# Choosing the thickness of a film with (110) faces that gives BN (zinc blende) its target band gap

Find the thickness of a film with (110) faces that brings the band gap of BN (zinc blende) to 2.39 eV within 0.02 eV. Calculations use PBEsol in VASP 6.6.1. The runs are restricted to 3.8, 8.9, 14 and 19.1 Å, and no other settings are available.

At 8.9 Å the result is 2.21 eV. The result is too low. To find the direction a second run is needed: at 19.1 Å it gives 2.44 eV.

The target lies between the results at 8.9 Å and 19.1 Å, so we try 14 Å, in between. It gives 2.40 eV. The result agrees with the target of 2.39 eV within the tolerance, so no further runs are needed.